In this part I wanted to find out which of 8 crystals that contain zinc has a minimum direct gap of 1.90 eV, within 0.08 eV. I calculated the minimum direct gap for one candidate at a time with r2SCAN in VASP. All structures were taken from an earlier relaxation with PBE. The table below lists the mean atomic mass of each candidate, which was already known.

| candidate | structure | mean atomic mass (u) |
|---|---|---|
| Mg2ZnPbTe4 | R3m | 103.95 |
| Mg2ZnCdO4 | P4/mmm | 36.30 |
| ZnTe | P6_422 | 96.49 |
| MgZn3Se4 | P3m1 | 67.04 |
| MgZn4O5 | I-4m2 | 36.58 |
| Zn2Cd4TeS5 | P3m1 | 72.36 |
| HfTiZn2O6 | C2/m | 45.31 |
| Zn3WPb3Sb2O14 | P321 | 63.87 |

Since earlier results for crystals that contain zinc show that a higher mean atomic mass mostly means a smaller minimum direct gap, I used the mean atomic mass to decide where to look next.

The first candidate I calculated was HfTiZn2O6, and its minimum direct gap came out as 2.88 eV.

To bring the result down, I went to Zn2Cd4TeS5, which has a higher mean atomic mass (72.36 u). Its result was 0.66 eV.

Using the last two results for a linear estimate, I expected the target at a mean atomic mass of about 57.25 u. Among the remaining crystals, Zn3WPb3Sb2O14 with 63.87 u was the nearest, and its result was 2.86 eV.

A linear estimate from the last two results pointed to a mean atomic mass of about 67.57 u. I picked MgZn3Se4, with 67.04 u, as the closest remaining crystal and obtained 1.92 eV.

That meets the target of 1.90 eV within the tolerance, so this is the crystal I wanted, found after four runs.